This section looks for a crystal among 13 films that contain nitrogen whose ionisation energy is 2.667 eV, give or take 0.090 eV. Candidates are calculated one by one with PBE in CP2K 2026.2. All calculations start from structures that had already been relaxed with PBEsol.

The band gap of every candidate is already known from earlier calculations. The table below collects these values.

```
candidate          crystal structure   film  band gap (eV)
LiMgN(001)                      Pnma  7.5 Å           0.18
Li2ZrN2(10-11)                 P-3m1  7.5 Å           1.03
In3As2N(11-20)                  P3m1  4.0 Å           1.47
AlGaInN3(010)                     Cm  6.5 Å           1.28
MgSiN2(110)                    I-42d  9.8 Å           2.68
Sc2AlGa3N6(10-10)               P31m  9.9 Å           2.05
Sc2GaN3(10-10)                 P-3m1  5.4 Å           1.99
GaAl3N4(010)                      Cm  7.8 Å           2.53
Al3AsN2(11-20)                  P3m1  6.5 Å           0.54
Sc3AlN4(11-20)                  R-3m  7.8 Å           0.21
Sc3AlInN5(110)                  I4mm  4.5 Å           0.73
ScAlN2(10-10)                   R-3m  3.5 Å           1.66
Ga2AsN(11-20)                    R3m  5.4 Å           0.37
```

Earlier work on films that contain nitrogen suggests a helpful rule for them: where the band gap is larger, the ionisation energy is mostly higher as well. This guides the choice.

We begin with In3As2N(11-20), whose ionisation energy comes out as 5.248 eV. With the result above the target, we try Sc3AlN4(11-20), whose band gap of 0.21 eV is smaller. Its result is 3.326 eV. That is too high, so we turn to a crystal with a smaller band gap: LiMgN(001), whose band gap is 0.18 eV. It gives 2.721 eV. It therefore matches the target of 2.667 eV, and the search is complete.